For Na4MgAu (I422), we search for the biaxial strain in the (110) plane that gives a mean nearest-neighbour distance of 3.08 Å within 0.01 Å. The calculations use MACE-MPA-0 in MACE. The available settings are -1.5, 0, +1.5 and +3 %, and no others.

The search begins at +1.5 %, where the result is 3.13 Å. The current result is too high. It is known that stretching a crystal usually moves its atoms apart. The search accordingly steps to 0 %, where the value becomes 3.10 Å. A straight line through the last two runs reaches the target at about −1.0 %. The nearest available setting is −1.5 %, and it gives 3.08 Å. This is close enough to the target of 3.08 Å, which ends the search after three runs.